We seek the strain along [100] under uniaxial stress at which Nb2CN (C2/m) attains a volume per atom of 11.203 Å³, within 0.010 Å³, using PBE calculations in VASP. Calculations are, however, available only at 0, +1.5, +3 and +4.5 %, so the answer must be drawn from these settings alone.

Starting at 0 %, one obtains 11.101 Å³.
+1.5 % is the setting taken next. The reasoning is straightforward: the value is at present too low, and stretching a crystal usually gives it more volume. At +1.5 % the calculation gives 11.197 Å³.
The result lies within the tolerance, so no further runs are needed.